Finding a target ionisation energy among films with (11-20) faces

Goal: pick, from 9 films with (11-20) faces, a crystal with an ionisation energy of 4.772 eV within 0.080 eV. The ionisation energy comes from PBE runs in VASP, one candidate at a time. For each candidate, the mean nearest-neighbour distance is known from earlier calculations and appears in the following table.

```
candidate,crystal structure,film,mean nearest-neighbour distance (Å)
CsRbO(11-20),–,"8 Å, Rb at the surface",2.62
Mg2ZnCdO4(11-20),P3m1,6.7 Å,1.96
BeTe(11-20),wurtzite,16.0 Å,2.42
In3SbAsN(11-20),P3m1,6.3 Å,2.45
AlGaSbP(11-20),R3m,8.3 Å,2.45
Zn4CdTe2S3(11-20),R3m,4.1 Å,2.36
ZrTe(11-20),WC type,7.6 Å,2.88
Ga3SbAsP(11-20),P3m1,4.1 Å,2.41
LaAlO3(11-20),R-3c,5.4 Å,1.96
```

For films with (11-20) faces, earlier results link a larger mean nearest-neighbour distance to a lower ionisation energy in most cases, and the search follows this trend. We start with Ga3SbAsP(11-20), which gives 5.188 eV. The result exceeds the target. We move to a larger mean nearest-neighbour distance and take In3SbAsN(11-20) (2.45 Å), which yields 4.771 eV. That result matches the target within the tolerance, and this crystal is the one the search looks for.